### Determination of the pressure at which LaInN2 (P4/mmm) attains a specified lattice parameter c

Calculations with r2SCAN+rVV10 in VASP are used to establish the pressure that gives LaInN2 (P4/mmm) a lattice parameter c of 4.8726 Å, to within 0.0050 Å. The available settings are restricted to 0, 3, 6 and 12 GPa.

The first run, at 3 GPa, gives 4.9457 Å.

So far the value is too high. It is known that pressure usually shortens the lattice parameters, and the search is therefore moved to 6 GPa, where 4.9207 Å results.

From a straight line through the two latest points, the target is expected at about 11.8 GPa. A run at 12 GPa, the nearest possible setting, gives 4.8717 Å.

The tolerance is met, and no further runs are needed. In all, three runs were made.